**Locating a given ionisation energy among films that contain fluorine**

To identify which of 10 films that contain fluorine had an ionisation energy of 4.59 eV within 0.10 eV, the candidates were calculated individually with PBEsol in GPAW 26.7.0. Structural relaxation had been carried out separately, with PBE, prior to these calculations.

Previously calculated values of the band gap for the candidates were as follows.

| candidate | crystal structure | film | band gap (eV) |
|---|---|---|---|
| Na3HF2(001) | C2/m | 12.7 Å | 3.89 |
| CaF2(111) | – | 13 Å, F at the surface | 6.64 |
| PbF2(001) | Pnma | 11.5 Å | 4.22 |
| BaF2(111) | fluorite | 7.2 Å | 6.08 |
| LuF3(10-10) | P-3m1 | 13.4 Å | 6.60 |
| SnF2(001) | P4_12_12 | 10.6 Å | 3.17 |
| Ca2BrF3(111) | – | 13 Å, Br at the surface | 4.16 |
| CaHF(110) | half-Heusler | 11.6 Å | 4.13 |
| NaBiF4(11-20) | R-3m | 8.2 Å | 4.26 |
| Li4Cl3F(10-10) | – | 14 Å, F at the surface | 5.70 |

Earlier results for films that contain fluorine showed that those with a larger band gap mostly had a higher ionisation energy, and this guided the choice of candidates. The first candidate was BaF2(111), whose ionisation energy came out as 7.24 eV. To lower the result, a candidate with a smaller band gap was selected, namely Na3HF2(001) (3.89 eV). It gave 4.60 eV. The target was met by Na3HF2(001), with a value of 4.60 eV, after two runs.